The task is to find the biaxial strain in the (0001) plane at which V2WMoTe8 (P3m1) has a mean nearest-neighbour distance of 2.724 Å, within 0.001 Å. Calculations with rev-vdW-DF2 in VASP provide the answer. For this task, you pick your runs from -1, -0.5, 0, +0.5 and +1 % and from nothing else.

The first run, at 0 %, gives 2.717 Å. So far the result is too low. We know that stretching a crystal usually moves its atoms apart. This tells us which side to search, and the next run uses +0.5 %, which gives 2.721 Å. A linear estimate from the last two runs points to about +0.88 %. You take the closest setting, +1 %, and get 2.724 Å. This lies within the tolerance, so the search stops.

All runs from the steps above appear in the next table, in the order in which they were made.

| strain (%) | mean nearest-neighbour distance (Å) |
|---|---|
| 0 | 2.717 |
| 0.5 | 2.721 |
| 1 | 2.724 |